# Screening crystals of space group C2/m by band gap

Here I try to find, out of 12 crystals of space group C2/m, one whose band gap is 2.488 eV within 0.070 eV. Each candidate is calculated separately with HSE06 in VASP 6.6.1.

For each candidate, the mean nearest-neighbour distance is available from earlier calculations:

```
candidate  mean nearest-neighbour distance (Å)
SnPb5S6                                  2.946
AlWO4                                    1.898
LaAlAu2O4                                1.997
YAl2Cu3O6                                1.897
SrCa2Te3                                 3.211
MgVSe2                                   2.689
LaAlCu2O4                                1.902
V2Zn2O7                                  1.749
LaAlAg2O4                                2.023
LaInAu2O4                                2.079
Mg2HgC3N6                                1.488
LiN3                                     1.425
```

My choice was guided by earlier results for crystals of space group C2/m. In these, a larger mean nearest-neighbour distance mostly comes with a smaller band gap.

1. I start with Mg2HgC3N6, whose band gap comes out at 2.668 eV.
2. The result is too high. I move to a larger mean nearest-neighbour distance and try YAl2Cu3O6 (1.897 Å), which gives 3.418 eV.
3. The result for YAl2Cu3O6 moved away from the target, against the rule of thumb, so the mean nearest-neighbour distance is not all that counts. I continue the search. To bring the value down, I pick MgVSe2, with a larger mean nearest-neighbour distance (2.689 Å), and get 2.499 eV.

So this crystal is the one I was looking for, found after three runs.